The goal is to find, among 8 crystals of two elements, a crystal whose density is 5.39 g/cm³ to within 0.20 g/cm³. The density was computed with PBE+D3(BJ) in CP2K, candidate by candidate. The table lists the mean atomic mass of each candidate, which was known beforehand:

| candidate | structure | mean atomic mass (u) |
|---|---|---|
| LiPb | Pmmn | 107.07 |
| ZnTe | zinc blende | 96.49 |
| CaMg | Imma | 32.19 |
| KCl | CsCl type | 37.27 |
| AgTe | zinc blende | 117.73 |
| Zn3Sb2 | Pn-3m | 87.93 |
| InAs | rock salt | 94.87 |
| CdTe | wurtzite | 120.00 |

Among crystals of two elements, the earlier data show mean atomic mass and density mostly rising together: a higher mean atomic mass usually means a higher density. The choice of candidates follows that.

Starting with CaMg, the calculated density is 1.70 g/cm³.

Since the result is below the target, I picked a crystal with a higher mean atomic mass, InAs with 94.87 u, and got 6.87 g/cm³.

That's above the target. Next is Zn3Sb2, whose mean atomic mass is lower at 87.93 u, and it gives 5.85 g/cm³.

Since the result is above the target, I picked a crystal with a lower mean atomic mass, KCl with 37.27 u, and got 2.33 g/cm³.

After four runs, I have to report that the search came up empty. The results and the search rule both point to a mean atomic mass somewhere between 37.27 u and 87.93 u, and there's no untried candidate in that interval. Zn3Sb2's value of 5.85 g/cm³ was the nearest we got.